### Finding the strain along [100] under uniaxial stress at which Mo6C5 (C2/m) reaches a target volume per atom

Here is how I found the strain along [100] under uniaxial stress at which Mo6C5 (C2/m) has a volume per atom of 11.15 Å³, to within 0.01 Å³. All runs were done with PBEsol in GPAW 26.7.0. Bear in mind that the calculations can be set up at 0, +1, +2 and +3 % and at no other settings.

My starting point was +1 %, and the result there was 11.09 Å³. The value so far was too low, and since stretching a crystal usually gives it more volume, the next setting had to lie on the side that corrects this. I chose +3 %, which gave 11.20 Å³. From a linear estimate based on the last two runs, the target should lie near +2.1 %, so I went to the nearest available setting, +2 %, and got 11.14 Å³. Since this lies within the tolerance, the search was complete after three runs.